The thickness of a hydrogen-capped film with (11-20) faces at which the minimum direct gap of SiGe3 (P3m1) reaches 2.2 eV, within 0.1 eV, is sought by calculations with PBEsol in VASP 6.6.1. Calculations can be carried out at 5.9, 7.9, 9.9 and 11.9 Å and at no other settings.

The search is started at 9.9 Å, where 1.3 eV is obtained. This is too low, and one run does not show which way to go, so a second run is made at 5.9 Å. It gives 2.2 eV. This lies within the tolerance of the target, and the search is stopped here.